At which biaxial strain in the (001) plane does the strain normal to the plane of SrSnO3 (Imma) reach 0.4 %, within 0.1 %? We answer this with rigid-ion Morse calculations in LAMMPS 22 Jul 2025. No setting other than -1.5, -0.75, +0.75 and +1.5 % can be sampled.

The first run, at +0.75 %, gives −0.5 %. −0.75 % is chosen next because the value is too low and a crystal that is stretched in a plane usually gets thinner across it. This run gives 0.5 %. No further adjustment is required, as this result meets the tolerance.